## Finding the strain along [0001] under uniaxial stress that gives AlGa6As5P2 (R3m) the wanted mean nearest-neighbour distance

Using SevenNet with SevenNet-0, I searched for the strain along [0001] under uniaxial stress at which the mean nearest-neighbour distance of AlGa6As5P2 (R3m) comes to 2.443 Å, within 0.001 Å. For this check, the available settings are -2, -1, 0, +1 and +2 %, so the answer has to come from one of those.

Starting at -1 % gives 2.433 Å. Stretching a crystal usually moves its atoms apart. Given that the value is too low, 0 % is the sensible next setting, and it gives 2.436 Å. The last two runs, joined by a straight line, hit the target at roughly +2.3 %. +2 % is the nearest setting I can use, and it gives 2.443 Å. This one is inside the tolerance, and the search ends with three runs.